The aim is to find, among 10 crystals of four elements, one with a formation energy of -3.083 eV/atom (tolerance 0.100 eV/atom). Each candidate is calculated in turn with SevenNet-0 in SevenNet 0.13.0. Earlier calculations give the mean nearest-neighbour distance of each candidate:

| candidate | structure | mean nearest-neighbour distance (Å) |
|---|---|---|
| MgZn4CdO6 | R3 | 2.01 |
| MgZnGe2O4 | P3m1 | 2.03 |
| Mg3HgSe2S2 | P3m1 | 2.52 |
| ZrTiMo4N6 | P-3m1 | 2.19 |
| W2MoSi3Ge3 | Cm | 2.65 |
| Zr4HfC2N3 | R-3m | 2.30 |
| CdNiCu3Se4 | P-43m | 2.42 |
| Sc2Al2SiO8 | C2/m | 1.87 |
| LaY2Al3O9 | P-3m1 | 2.01 |
| CaNb2PbO6 | P4/mmm | 2.18 |

The choice is guided by earlier results for crystals of four elements: where the mean nearest-neighbour distance is larger, the formation energy is mostly higher. For Mg3HgSe2S2, the first candidate, the result is -1.011 eV/atom. Since the value is too high, we pick MgZnGe2O4 with its smaller mean nearest-neighbour distance (2.03 Å) and obtain -1.427 eV/atom. Too high. Next is Sc2Al2SiO8, with the smaller mean nearest-neighbour distance of 1.87 Å, giving -3.016 eV/atom. This lies close enough to the target of -3.083 eV/atom, which makes this crystal the answer.